The aim is to identify, among 11 point defects in crystals that contain lanthanum, a crystal whose gap between filled and empty levels is 0.30 eV to within 0.03 eV. Candidates are calculated one after another with PBEsol using Quantum ESPRESSO. Values of distance to the site's neighbours from earlier calculations are available for all candidates and are shown here.

```
candidate   crystal structure                      defect  mean distance to neighbours (Å)
LaTeCl                   Pnma                    12.5% Br                           3.5284
LaYO3                   P-3m1                     5.56% N                           2.2787
La2Zr2O7                Fd-3m  Hf-doped, cell of 44 atoms                           2.0841
NaLaO2                   R-3m  Hg-doped, cell of 28 atoms                           2.7574
La3YO6                   P3m1  As-doped, cell of 30 atoms                           2.8178
SrLaAlO4                 I4mm  Hg-doped, cell of 35 atoms                           2.1816
KLaO2                    R-3m                    14.3% Zr                           2.1621
LaB2ClO4                  P-1  Co-doped, cell of 32 atoms                           1.8080
La3ScO6                  Amm2                     8.33% F                           2.6873
LaSc3B4O12                R32                    12.5% Ge                           1.7629
Ba2LaRuO6                 R-3                      25% Ir                           1.9583
```

The search draws on a tendency seen in earlier results for point defects in crystals that contain lanthanum, where those with a larger distance to the site's neighbours mostly have a smaller gap between filled and empty levels.

The search starts with LaTeCl with 12.5% Br, which gives 0.00 eV. Too low, so the search moves to a smaller distance to the site's neighbours. As-doped La3YO6, with 2.8178 Å, gives 0.06 eV. Since the result is below target, La3ScO6 with 8.33% F is chosen for its smaller distance to the site's neighbours of 2.6873 Å. It gives 0.00 eV. For La3ScO6 with 8.33% F, the value departed from the target against expectation, which indicates that the distance to the site's neighbours is not the only relevant factor. Since the result is below target, LaYO3 with 5.56% N is chosen for its smaller distance to the site's neighbours of 2.2787 Å. It gives 0.30 eV. The search is complete: LaYO3 with 5.56% N reaches 0.30 eV, within the tolerance.